# Screening of crystals that contain hafnium by longitudinal speed of sound

Among 12 crystals that contain hafnium, one with a longitudinal speed of sound of 4.41 km/s, within 0.10 km/s, was sought. Each candidate was calculated in turn with SevenNet-l3i5 in SevenNet. The candidates, with their volume per atom from earlier calculations, were as follows.

| candidate | structure | volume per atom (Å³) |
|---|---|---|
| HfTiRu2N2 | Pm | 12.3 |
| Ca2Hf4ZnSnO12 | Immm | 12.9 |
| HfVCN | R3m | 10.5 |
| MgHf4Pt | C2/m | 20.6 |
| SrHfI2 | P-3m1 | 29.5 |
| ZrHf3O8 | P1 | 11.8 |
| HfTiGaCuO6 | R3 | 11.0 |
| Y2ZrHfO7 | Imma | 13.4 |
| HfGeSe4 | I4_1/a | 23.6 |
| Zr3Hf2CN4 | R-3m | 12.2 |
| HfPbO3 | cubic perovskite | 14.4 |
| Hf2CrN3 | P-3m1 | 10.6 |

For crystals that contain hafnium, a larger volume per atom had mostly gone with a lower longitudinal speed of sound in earlier results, and this was used to decide which candidate to try.

Hf2CrN3 came first and gave a longitudinal speed of sound of 6.22 km/s. Too high, so the search moved to a larger volume per atom, choosing MgHf4Pt at 20.6 Å³. It gave 3.37 km/s. The value was below the target. A smaller volume per atom was needed, and HfPbO3, at 14.4 Å³, gave 5.24 km/s. Across three runs, the best result was 5.24 km/s, obtained for HfPbO3. The results and the rule guiding the search indicated that the wanted crystal should have a volume per atom between 14.4 Å³ and 20.6 Å³. Since no untried candidate lay in that range, the search was ended there.